## Search over biaxial strain in the (010) plane for a target in-plane stress of Ni3Pd2PtSi3 (Amm2)

Target: an in-plane stress of -3.94 GPa for Ni3Pd2PtSi3 (Amm2), within 0.40 GPa. Parameter: biaxial strain in the (010) plane. Method: PET-OMAD-S in UPET 0.3.1. Runs are limited to -1.6, -0.8, +0.8 and +1.6 %.

A first calculation at +1.6 % yields 3.51 GPa. Given that the present value is too high and that more stretching needs more tensile stress, the appropriate next setting is +0.8 %. It gives 1.85 GPa. A straight line through the last two points meets the target at about -1.99 %, so the next run is at -1.6 %, the nearest available setting. It gives -3.92 GPa. This meets the target of -3.94 GPa within the tolerance, and the search stops here.